At which biaxial strain in the (010) plane does Mg2TiO4 (Imma) have a band gap of 2.53 eV, to within 0.02 eV? Calculations with PBEsol in VASP are used to answer this. Runs are possible only at the following settings: -3, -1.5, 0, +1.5 and +3 %.

Starting at 0 %, the calculation gives 2.68 eV. Next comes +3 %, because the value is too high and one run alone does not tell which way to go. This gives 2.35 eV. Using a straight line through the two latest results gives about +1.4 %, and the run at +1.5 %, the nearest setting, gives 2.52 eV. This lies within the tolerance, so the search ends here.